We look for the biaxial strain in the (0001) plane that brings the density of GaCuO2 (R3m) to 5.849 g/cm³ (tolerance 0.010 g/cm³), using PBEsol in VASP. Runs are possible only at -3, -1.5, 0, +1.5 and +3 %.

Starting at 0 %, the calculation returns 5.779 g/cm³. The value so far is too low. Since stretching a crystal usually lowers its density, the next run uses −1.5 %. It gives 5.843 g/cm³. This meets the target of 5.849 g/cm³ within the tolerance, and the search stops.